### Selecting a crystal from the crystals that contain bismuth by its volume per atom

The aim was to identify, among 9 crystals that contain bismuth, a crystal whose volume per atom is 21.0 Å³ to within 0.6 Å³, with each candidate calculated in turn by r2SCAN in the unnamed plane-wave code. Each candidate's mean atomic mass, known in advance, is listed below.

```
candidate,mean atomic mass (u)
La3Pt3Bi4 (I-43d),183.79
Cs2InBiBr6 (Fm-3m),106.90
BiVO4 (P4/nbm),53.99
Bi4SbIO4 (C2/m),114.86
KBiS2 (P4/mmm),78.05
Li2MgBi (P4/mmm),61.79
LaPtBi (half-Heusler),180.99
MgBi2O6 (P4_2/mnm),59.81
BiVO4 (Cmmm),53.99
```

Since earlier results for crystals that contain bismuth show that a higher mean atomic mass mostly goes with a larger volume per atom, the candidates are chosen with this in mind.

The search starts with KBiS2, which yields a volume per atom of 25.7 Å³. With the result above the target, we turned to BiVO4 (P4/nbm), whose mean atomic mass of 53.99 u is lower, and found 12.6 Å³. On a linear estimate, the target should be met at a mean atomic mass near 69.42 u. Li2MgBi, with a mean atomic mass of 61.79 u, is the nearest of the remaining crystals and gives 20.9 Å³. The search therefore ends with this crystal, which is the one that was sought.